Setting the volume per atom of CdTe (zinc blende) through the share of Te replaced by S

For CdTe (zinc blende), I look for the share of Te replaced by S at which the volume per atom comes to 34.66 Å³, within 0.50 Å³, using CHGNet 0.3.0+D3(BJ) in the chgnet package. I can run the calculations at 0, 25, 50, 75 and 100 % and at no other settings.

At 50 %, the first run comes out at 29.80 Å³. That is too low, and one run does not tell me which way to go, so I make a second run at 100 %. It gives 25.31 Å³. Wrong direction, so 25 %, on the other side, is next. It gives 32.12 Å³. The last step goes the right way but not far enough, so I move on to 0 %. It gives 34.66 Å³. This lies within the tolerance, so I stop the search.

Here are all of those runs in one table, in the order I made them.

\begin{tabular}{lr}
\hline
share replaced (\%) & volume per atom (Å³) \\
\hline
50 & 29.80 \\
100 & 25.31 \\
25 & 32.12 \\
0 & 34.66 \\
\hline
\end{tabular}